Search for the biaxial strain in the (0001) plane that brings the volume per atom of MnFeAs (P-62m) to 13.113 Å³, within 0.020 Å³, using PET-OMat-S calculations in UPET 0.3.1. Possible settings for the runs: -2, -1, 0, +1 and +2 % only.

Run 1, at +2 %, gives 13.303 Å³.

The result is too high, and stretching a crystal usually gives it more volume. Moved to +1 % accordingly, which gives 13.200 Å³.

A straight line through the last two runs reaches the target at about +0.2 %. Nearest available setting is 0 %, which gives 13.116 Å³.

This is close enough to 13.113 Å³, so the search ends here, after three runs.